Among 10 films that contain nitrogen, we look for one whose ionisation energy comes to 3.7 eV, allowing 0.1 eV either way. We calculate the ionisation energy with revTPSS in VASP 6.6.1, one crystal at a time. The atomic positions and cell shapes come from an earlier relaxation with r2SCAN.

Earlier calculations give us the band gap of every candidate. These values are collected in the following table.

| candidate | crystal structure | film | band gap (eV) |
|---|---|---|---|
| Sc3AlInN5(010) | Imm2 | 9.0 Å | 0.965 |
| NaNO2(110) | Imm2 | 15.2 Å | 2.681 |
| ScAl2InN4(11-20) | P3m1 | 8.3 Å | 1.540 |
| NaTaN2(11-20) | R-3m | 9.3 Å | 1.620 |
| KNO3(11-20) | R3m | 11.0 Å | 3.328 |
| LiSi2N3(110) | Cmc2_1 | 13.8 Å | 3.872 |
| Si3As3N(0001) | P6_3/m | 9.6 Å | 1.228 |
| AlN(10-10) | wurtzite | 10.8 Å | 2.807 |
| CsCSN(100) | Pnma | 15.9 Å | 4.544 |
| YScInN3(110) | I4mm | 9.4 Å | 0.942 |

Earlier results for films that contain nitrogen show that those with a larger band gap mostly have a higher ionisation energy as well. We can use this to guide our choice among the candidates.

We start with NaNO2(110), whose ionisation energy comes out as 5.7 eV. Since the value exceeds the target, the next candidate should have a smaller band gap. The calculation for YScInN3(110), whose band gap is 0.942 eV, gives 3.6 eV. This falls within the tolerance, so the search is complete after two runs, and this crystal is our answer.